Searching among crystals that contain nitrogen for a crystal with a chosen Grüneisen parameter

The aim is to find which of 13 crystals that contain nitrogen has a Grüneisen parameter of 0.792, within 0.060, calculating one candidate at a time with PBEsol in VASP.

Earlier calculations already provide shear modulus for all candidates, summarised in this table.

```
candidate   structure  shear modulus (GPa)
Zr3HfN4         Pm-3m                164.7
ScAlIn2N4        R-3m                116.9
Y3GaN4          P-4m2                 30.8
Al5BN6           P31m                134.5
Ti2TaC2N        P-3m1                213.4
InAlN2            R3m                 74.8
Sr5CaBi2N2     I4/mmm                 40.9
Hf4C3N          Pm-3m                204.8
Al2GaAsN2       I-4m2                 56.1
BaSr3Br2N2         Pm                 26.0
TaWN           P4/nmm                189.2
Ti3GaN4         Pm-3m                139.3
TaW2N3            R32                208.7
```

Guiding the choice is a rule from earlier results for crystals that contain nitrogen: a higher shear modulus mostly comes with a larger Grüneisen parameter.

A first calculation on TaW2N3 yields 2.213. Since the result is above the target, Y3GaN4 is chosen next for its lower shear modulus of 30.8 GPa. Its result is 0.608. Joining the last two results by a straight line gives a shear modulus of about 51.2 GPa. Al2GaAsN2, with 56.1 GPa, is nearest among those left and yields 0.550. The result for Al2GaAsN2 moved away from the target, against the rule of thumb, so shear modulus is not all that counts. The search goes on. Since the result is too low, InAlN2 is chosen next for its higher shear modulus of 74.8 GPa, and it gives 0.822. With this result the crystal that was looked for has been found.